### Matching a wanted elastic constant C12 within crystals of space group P3m1

PBE+D3(BJ) calculations in GPAW, one candidate at a time, seek an elastic constant C12 of 22.5 GPa (within 0.6 GPa) among 15 crystals of space group P3m1.

For each candidate, the volume per atom from earlier calculations is as follows.

```
candidate   volume per atom (Å³)
In2SeS                     27.64
PtTeSe                     21.67
TiSn2SeS5                  21.54
HfAsI                      27.38
ZrHfSe2S2                  22.97
ZrPCl                      22.76
GaIn3Se4                   28.02
Ga2SeS                     23.23
Ga3InSe3S                  24.86
Al2SeS                     23.00
Mo4Te3Se4S                 20.86
Zr2Se3S                    23.58
ZrHfSeS3                   22.29
TiAsCl                     20.34
Al4TeSe2S                  25.11
```

Among crystals of space group P3m1, those with a larger volume per atom have mostly had a lower elastic constant C12 in earlier results, and the choice of candidates follows this. The search starts with In2SeS, whose elastic constant C12 comes out as 24.6 GPa. This is too high, so a crystal with a larger volume per atom comes next: GaIn3Se4, with 28.02 Å³. It gives 22.8 GPa. The result is within the tolerance, and this crystal is the one sought.